This section seeks, among 10 crystals that contain niobium, a crystal whose maximum zone-centre phonon frequency without LO shift equals 282.4 cm⁻¹ to within 10.0 cm⁻¹, with each candidate calculated in turn using MACE-MPA-0 as implemented in MACE 0.3.16.

The table below gives the volume per atom of the candidates, taken from earlier calculations.

```
candidate          volume per atom (Å³)
NbW2Mo3 (C2/m)                     16.2
NbAl5Ni2 (I4/mmm)                  13.8
Nb2Se5 (Pmm2)                      27.0
TiNbAlC (P-6m2)                    14.4
ZrTaNb5N7 (Cm)                     11.3
TaNb3N4 (Cm)                       11.0
HfNb2SnO8 (P-4m2)                  11.8
Ta2Nb5P7 (C2/m)                    15.9
NbW (CsCl type)                    17.1
Nb2RuWC4 (Pmm2)                    10.7
```

Among crystals that contain niobium, a larger volume per atom has mostly gone together with a lower maximum zone-centre phonon frequency without LO shift in earlier results, which provides a guide for the search.

Starting with Nb2RuWC4, the calculation gives a maximum zone-centre phonon frequency without LO shift of 540.0 cm⁻¹.

The result is too high, so a candidate with a larger volume per atom is needed, and NbW, at 17.1 Å³, gives 211.6 cm⁻¹.

A linear estimate based on the last two results suggests a volume per atom of about 15.7 Å³. Of the remaining crystals, Ta2Nb5P7 (15.9 Å³) lies nearest to this, and its result is 350.4 cm⁻¹.

A linear estimate from the two latest results gives a volume per atom of about 16.5 Å³ for the target, and NbW2Mo3, which at 16.2 Å³ comes nearest among the remaining crystals, gives 251.5 cm⁻¹.

Across the four runs carried out, no crystal met the requirement. The guiding rule and the values already obtained indicate that the desired volume per atom should lie between 15.9 Å³ and 16.2 Å³, and because none of the untried candidates falls inside these bounds, the search was brought to an end. The nearest value was found for NbW2Mo3, namely 251.5 cm⁻¹.